Matching a target work function within a set of films with (100) faces

This section searches 13 films with (100) faces for a work function of 4.51 eV within 0.05 eV. Each candidate is calculated in turn with PBE in GPAW 26.7.0. The following table shows the mean nearest-neighbour distance of each candidate, taken from earlier calculations.

```
candidate         crystal structure                    film  mean nearest-neighbour distance (Å)
FeCoN(100)                   Pmn2_1                   7.0 Å                                 1.86
BaAl4(100)                   I4/mmm                  11.4 Å                                 2.86
Ti2W5Si5Ge3(100)                  –  8 Å, Ti at the surface                                 2.60
Y3Ag2(100)                   P4/mbm                   4.2 Å                                 3.00
CoNiSiGe(100)                  P2_1                   9.1 Å                                 2.34
MnGaNi2(100)                 I4/mmm                   7.6 Å                                 2.48
MnCrB8(100)                    C2/m                   5.4 Å                                 1.76
FeCo(100)                      C2/m                   4.2 Å                                 2.41
CeCuAgGe2(100)                I-4m2                   4.2 Å                                 2.59
WMo(100)                          –  8 Å, Mo at the surface                                 2.66
GeAs(100)                      I4mm                   9.3 Å                                 2.52
NiPdGe2(100)                 Pmn2_1                   7.1 Å                                 2.39
Na6PbO5(100)                   I4mm                   3.9 Å                                 2.16
```

For films with (100) faces, earlier results link a larger mean nearest-neighbour distance to a mostly smaller work function, and the search relies on this link.

Our first calculation, for Ti2W5Si5Ge3(100), gives a work function of 4.16 eV.

Since the result is too low, the next candidate has a smaller mean nearest-neighbour distance. We choose NiPdGe2(100) (2.39 Å) and obtain 4.43 eV.

A straight line through the last two results crosses the target at a mean nearest-neighbour distance near 2.33 Å. We therefore calculate CoNiSiGe(100), whose mean nearest-neighbour distance of 2.34 Å is closest, and get 4.53 eV.

This crystal is the one the search looks for, so it ends here.